Selecting from crystals that contain mercury by volume per atom

The question here is which of the 14 crystals that contain mercury comes to a volume per atom of 14.209 Å³, to within 0.700 Å³. Calculations are done one candidate at a time, with rev-vdW-DF2 in VASP 6.6.1. The table below gives the known mean atomic mass for every candidate.

```
candidate           mean atomic mass (u)
HgWTeO6 (P-42_1m)                     68
Hg2TeSe (C2/m)                       152
Hg2ICl (I4mm)                        141
Hg3SnTeSe3 (P4mm)                    136
HgGePN (P-6m2)                        80
HgCdTe2 (C2/m)                       142
ZnHgSe2 (P-3m1)                      106
ZnHgS2 (P-3m1)                        83
Hg4SeS3 (Pm)                         122
HgCdSe2 (P3m1)                       118
Hg3SnS4 (P4/mmm)                     106
HgF (wurtzite)                       110
Hg3Bi2S2Cl8 (C2/m)                    91
HgPb3Te4 (R3m)                       167
```

For crystals that contain mercury, earlier results link a higher mean atomic mass to a larger volume per atom in most cases, so candidates were chosen with this in mind. First candidate: Hg3SnS4, 21.806 Å³. The value is above the target, so HgWTeO6 is chosen for its lower mean atomic mass of 68 u. Its result is 14.460 Å³. That matches 14.209 Å³ closely enough, so the search stops after two runs.